# Matching a target density among crystals of three elements

To identify which of 9 crystals of three elements has a density of 14.28 g/cm³ within 0.30 g/cm³, we calculate the candidates one at a time with r2SCAN in VASP 6.6.1.

The table collects the mean atomic mass of the candidates, which we know before starting.

```
candidate  structure  mean atomic mass (u)
Ga4InSb5          Cm                   100
InB4N5           R3m                    23
Hf2GaPt         Pmmm                   155
TiPt2Mo5       P-4m2                   115
MgHg3O4        P-4m2                    86
Al2BiAs        P-4m2                    84
FeRuSi4       P4/mmm                    45
Hf2TaC3         C2/m                    96
GaAl3N4         P3m1                    26
```

For crystals of three elements, earlier results link a higher mean atomic mass to a higher density in most cases, which directs the search.

The search begins with FeRuSi4, which yields 5.59 g/cm³.

Since the result is too low, the next candidate has a higher mean atomic mass. For Hf2GaPt (155 u), we obtain 14.45 g/cm³.

This crystal meets the requirement, and no further candidates need checking.